Question: what biaxial strain in the (001) plane gives ZrNbN2 (P4/mmm) a volume per atom of 11.859 Å³, within 0.030 Å³? The runs below use PBE as implemented in the unnamed plane-wave code. The settings I can compute are limited to 0, +1.2, +2.4 and +3.6 %.

I start at 0 % and obtain 11.449 Å³. My current result is too low, and stretching a crystal usually gives it more volume. I therefore chose +2.4 % and obtained 11.874 Å³. The value is close enough to 11.859 Å³, so I end the search after two runs.